Reaching a chosen lattice parameter a in TiB2 (P6/mmm) by adjusting share of Ti replaced by Nb

At which share of Ti replaced by Nb does the lattice parameter a of TiB2 (P6/mmm) reach 3.036 Å, within 0.001 Å? To answer this, calculations with BEEF-vdW in VASP are run at several settings. For this question we are restricted to runs at 0, 4.17, 6.25 and 12.5 %.

At 12.5 %, the initial run gives a value of 3.041 Å.

With the first setting at the end of the range giving a value that is too high, there is only one direction left in which to look. The search therefore continues with 6.25 %, which yields 3.036 Å. This meets the target of 3.036 Å within the tolerance, and so the search is finished.